Using FLEUR MaX-R8.1 with PBEsol, we search for the biaxial strain in its plane at which SnSe (single layer) has an effective hole mass of 0.097 mₑ, to within 0.006 mₑ. We took structures that had already been relaxed with PBE. Runs can be done at -2, -1, 0, +1 and +2 %, but not at any setting in between or beyond.

The first run, at 0 %, gives 0.140 mₑ. The value is above the target, but one run alone cannot tell us which way to move. A second run at +2 % gives 0.213 mₑ. A linear estimate from the last two runs points to about −1.2 %. We use −1 %, the nearest setting we can run, and obtain 0.114 mₑ. We are getting closer but are not there yet. A run further on, at −2 %, gives 0.096 mₑ. That falls close enough to 0.097 mₑ, and the search is done. Interpolation between the runs places exactly 0.097 mₑ at about −1.94 %.

The runs discussed so far are summarised below in the order they were done.

| strain (%) | hole mass (mₑ) |
|---|---|
| 0 | 0.140 |
| 2 | 0.213 |
| −1 | 0.114 |
| −2 | 0.096 |